Among 12 crystals that contain gallium, we look for a minimum optical phonon frequency of 79 cm⁻¹. Anything within 3 cm⁻¹ will do. The minimum optical phonon frequency comes from PBEsol calculations in VASP 6.6.1, done for one candidate after another. Before we start, here is the bulk modulus of each candidate, taken from earlier calculations.

```
candidate   structure  bulk modulus (GPa)
ScGaO3           C2/m                 153
GaIn2As2P       I-4m2                  63
AlGa3SbP3        P3m1                  71
GaBAs2            R3m                  92
Ga3AlAs4        P-4m2                  70
Ga5Sb4As          I-4                  52
Ga2CdO4           I-4                  81
Ga6Sb3AsP2       P3m1                  62
GaAuAsP          Pmm2                  82
Ga2CuSbS2       I-4m2                  69
AlGa3P3N          R3m                 100
GaSiO3          P-31m                 149
```

For crystals that contain gallium, past results show a trend. When the bulk modulus is higher, the minimum optical phonon frequency is mostly higher as well. We let this guide the search.

The first candidate is GaIn2As2P. Its minimum optical phonon frequency comes out at 55 cm⁻¹.

To bring the value up, the next candidate has a higher bulk modulus: GaAuAsP (82 GPa). The result is 61 cm⁻¹.

Fit a straight line to the last two points. The target falls at a bulk modulus of roughly 139 GPa. We pick GaSiO3 (149 GPa), the nearest one left. We get 184 cm⁻¹.

A linear estimate gives a bulk modulus of about 92 GPa. We choose GaBAs2, whose bulk modulus of 92 GPa is the closest remaining. The calculation gives 81 cm⁻¹.

So this is the crystal that matches the target of 79 cm⁻¹. The search ends.